The task is to find the biaxial strain in the (001) plane at which the in-plane stress of Ba2SnPbO6 (P4/mmm) reaches -1.290 GPa, within 0.200 GPa. We answer this with SevenNet-l3i5 calculations in SevenNet. The available settings are -1, -0.5, +0.5 and +1 %. Nothing in between can be computed.

Our starting point is +1 %, with a result of 2.373 GPa. The result so far is too high. Since more stretching needs more tensile stress, the next run uses +0.5 %, which gives 1.213 GPa. Drawing a straight line through the last two results, the target lies near -0.58 %. The nearest available setting, -0.5 %, gives -1.268 GPa. The result lies within the tolerance, which completes the search.